Using CP2K 2026.2 at the PBE level, we search for the share of Zn replaced by Ag that brings the mean nearest-neighbour distance of Nb4Zn3Al6Si3 (Pmm2) to 2.6556 Å within 0.0006 Å. We considered exclusively the values 0, 33.3, 66.7 and 100 %.

Starting from 0 %, the result is 2.6444 Å. An initial calculation at the limit of the range gave a value below the target. Only settings in one direction are therefore left, and 66.7 % follows with 2.6494 Å. Since the previous step did not go far enough, 100 % is tried and returns 2.6559 Å. The result agrees with the target of 2.6556 Å within the tolerance, and the search is complete. An interpolation between the runs places the exact value of 2.6556 Å near 98.5 %.